Candidates with a given effective electron mass from crystals of three elements

Using rSCAN in VASP 6.6.1, the effective electron mass is calculated candidate by candidate until one of the 9 crystals of three elements comes within 0.01 mₑ of 0.40 mₑ. For the crystal structures, a prior relaxation with rev-vdW-DF2 was used.

From earlier calculations, the candidates have the following values of the minimum direct gap.

\begin{tabular}{lr}
\hline
candidate & minimum direct gap (eV) \\
\hline
MgSn5O6 (P4mm) & 1.720 \\
AlBAs2 (Pmm2) & 0.946 \\
MoTeSe (P6\_3mc) & 1.310 \\
AlBN2 (Pmm2) & 3.265 \\
WMo3Te8 (P-6m2) & 1.024 \\
Ge2Bi2Te5 (R3m) & 0.400 \\
MgSn7O8 (R3m) & 1.119 \\
Ge4Se3S (Pm) & 0.979 \\
AlBP2 (Pmm2) & 1.013 \\
\hline
\end{tabular}

Earlier results for crystals of three elements show that those with a larger minimum direct gap mostly have a larger effective electron mass. This guides the choice of candidates. A first calculation for MgSn7O8 yields an effective electron mass of 0.90 mₑ. With the result too high, Ge2Bi2Te5 follows, having a smaller minimum direct gap of 0.400 eV. It gives 0.20 mₑ. Drawing a straight line through the last two points, the target lies near a minimum direct gap of 0.605 eV. The closest candidate left is AlBAs2, at 0.946 eV, with a result of 0.40 mₑ. With this result, the search has found its crystal.